## Tuning the lattice parameter c of Lu (hcp) by pressure

Goal: find the pressure at which the lattice parameter c of Lu (hcp) reaches 5.193 Å, within 0.008 Å. Calculated with PBEsol in VASP. Settings are limited to 0, 2, 4 and 6 GPa. Other values cannot be run.

Initial setting 0 GPa. Got 5.358 Å. So far the value is too high. We know that pressure usually shortens the lattice parameters. That points to 2 GPa, which gives 5.294 Å. A line through the last two points hits the target near 5.2 GPa. Closest option is 6 GPa. Got 5.194 Å. This is within the tolerance of the target. The search ends.

The runs above, listed in order:

```
pressure (GPa)  c (Å)
0               5.358
2               5.294
6               5.194
```